# The formation energy across crystals that contain calcium and the search for a chosen value

Which of 11 crystals that contain calcium reaches a formation energy of -2.92 eV/atom, within 0.08 eV/atom? To answer this, the formation energy is calculated with vdW-DF-C09 in SIESTA, one candidate after another. As a starting point, the table below collects the volume per atom of each candidate, as obtained in earlier calculations.

```
candidate   structure  volume per atom (Å³)
CaSn3Se4        Pm-3m                 27.11
CaHfPt2          Amm2                 19.38
CaTiSnPbO6      F-43m                 12.71
CaSi2        I4_1/amd                 20.33
Ca2TiGeN4         I-4                 13.63
Ca3SiO          Pm-3m                 20.27
CaCo2O6         P-31m                 11.10
Ca2TiSnO6       Fm-3m                 12.36
Ca2ZnWO6       P2_1/c                 11.61
CaPb3Se4        Pm-3m                 28.29
CaSnF6          Fm-3m                 18.74
```

Previous results for crystals that contain calcium suggest a common trend: where the volume per atom is larger, the formation energy is mostly higher as well, and the search draws on this.

The first crystal calculated is CaSi2, which gives -0.47 eV/atom. The result is too high, so a candidate with a smaller volume per atom is needed, and Ca2ZnWO6, at 11.61 Å³, gives -2.89 eV/atom. The search concludes with Ca2ZnWO6, which reaches -2.89 eV/atom and so meets the target of -2.92 eV/atom after two runs.